HfO2 (P2_1/c): adjusting the pressure to set the band gap

Runs with HSE06@PBE in GPAW 26.7.0 were used to locate the pressure at which the band gap of HfO2 (P2_1/c) equals 6.046 eV to within 0.020 eV. Before these calculations, the structures had been relaxed with PBEsol. We can run the calculations at 0, 2.5, 5 and 7.5 GPa and at no other setting.

The first run is at 0 GPa and gives 5.830 eV. The opening run was at the limit of the settings and gave too low a value. All other settings are therefore on the same side, and 2.5 GPa came next. It returned 5.906 eV.

The straight line through the two most recent points crosses the target at about 7.1 GPa. Running at 7.5 GPa, the nearest option, gives 6.174 eV. From the last two runs, a linear estimate lands at about 5.1 GPa. At 5 GPa, the closest setting available, the result is 6.034 eV. That is within the tolerance, so the search stops here.